# Finding the pressure that gives In2SbP (R3m) a set change in volume per atom

We want the pressure at which the change in volume per atom of In2SbP (R3m) reaches -3.63 %, within 0.20 %. PBEsol calculations in VASP answer this. Our data set gives results at 1, 2, 3 and 4 GPa only.

The search starts at 4 GPa, with a result of -6.46 %. With the first run placed at the extreme end of the range and its result too low, the search could only move in one direction. 3 GPa was therefore tried next, giving -5.08 %. The last two runs give a linear estimate of about 1.9 GPa. We choose 2 GPa, the closest setting, and find -3.52 %. This meets the target of -3.63 %. The search ends.